# A crystal with a set effective electron mass among crystals of space group I-4

Goal: find among 9 crystals of space group I-4 one with an effective electron mass of 0.55 mₑ within 0.03 mₑ. Candidates are calculated one after another using r2SCAN in VASP. Earlier calculations give the minimum direct gap for every candidate. These values are listed here.

| candidate | minimum direct gap (eV) |
|---|---|
| GaAsS4 | 2.47 |
| ZnAgAsO4 | 1.91 |
| Zn4HgTe5 | 1.26 |
| ZnAgPO4 | 2.88 |
| NaInW2O8 | 2.69 |
| In2HgSe4 | 1.04 |
| GaPO4 | 5.78 |
| Na2HgI4 | 2.65 |
| ZnAgSbO4 | 0.94 |

Among crystals of space group I-4, a larger minimum direct gap mostly goes with a larger effective electron mass. This is known from earlier results. The search uses it to pick candidates.

1. Starting candidate: NaInW2O8, with 0.87 mₑ.
2. That is too high. Next comes a crystal with a smaller minimum direct gap: In2HgSe4, at 1.04 eV. It gives 0.12 mₑ.
3. By a straight line through the last two points, the target lies at a minimum direct gap of about 1.99 eV. The next pick is ZnAgAsO4 (1.91 eV), which gives 0.35 mₑ.
4. The two latest results on a straight line point to a minimum direct gap near 2.67 eV. Of the remaining crystals, Na2HgI4 is closest, with 2.65 eV. It gives 0.55 mₑ.

This crystal fits. The search is complete after four runs.